### Target minimum direct gap: a search over crystals that contain germanium

Among 14 crystals that contain germanium, which reaches a minimum direct gap of 1.7 eV to within 0.1 eV? Calculations with GPAW 26.7.0 at the HSE06@PBE level, one crystal at a time, decide it. These calculations use structures relaxed with rVV10.

Candidates and their mean atomic mass, known beforehand:

\begin{tabular}{lr}
\hline
candidate & mean atomic mass (u) \\
\hline
Ge3SnTe2Se2 (Pm) & 93.7 \\
GeSnO2 (Cm) & 55.8 \\
Ge6Sn2Te3Se5 (Pm) & 90.7 \\
Ge4NClF4 (Cm) & 41.6 \\
GeSnO2 (P4mm) & 55.8 \\
CdGe2I6 (P-3m1) & 113.2 \\
CdGe2Cl6 (P-3m1) & 52.3 \\
GeBi4Te7 (P-3m1) & 150.1 \\
CdGe2Br6 (P-3m1) & 81.9 \\
Ge4Te2SeS (Pm) & 82.1 \\
GeSnS2 (Pmc2\_1) & 63.9 \\
Ge2SeS (Amm2) & 64.1 \\
GeBi2Sb2S7 (P3m1) & 79.9 \\
GeSnI2Br2 (P2/m) & 100.8 \\
\hline
\end{tabular}

The choice is guided by earlier results for crystals that contain germanium: where the mean atomic mass is higher, the minimum direct gap is mostly smaller.

The search begins with GeBi2Sb2S7, at 0.9 eV.

Since the value is too low, we pick GeSnO2 (Cm) with its lower mean atomic mass (55.8 u) and obtain 2.7 eV.

By a straight line through the last two results, the target lies at a mean atomic mass of about 69.2 u. The closest remaining crystal, Ge2SeS (64.1 u), gives 1.3 eV.

A straight line through the last two results puts the target at a mean atomic mass of about 61.7 u. Closest among those left is GeSnS2 (63.9 u), which gives 1.9 eV.

No untried candidate has a mean atomic mass between 63.9 u and 64.1 u, the range indicated by the results and the search rule. The search therefore ends after four runs without a match, with GeSnS2 closest at 1.9 eV.